Using PBEsol in the unnamed plane-wave code, we looked for the uniaxial strain along z at which the width of the top valence band of ZnGeP2 (chalcopyrite) equals 1.38 eV to within 0.01 eV. The calculations can only be carried out at 0, +0.75, +1.5 and +2.25 %, so the answer has to come from among these settings.

Starting from +0.75 %, the result is 1.44 eV.

That is above the target. To see which way the value moves, we also ran at +1.5 % and obtained 1.40 eV.

That moved in the right direction without reaching the target, so we continue to +2.25 % and get 1.38 eV.

This lies within the tolerance of the target, so the search ends here, after three runs.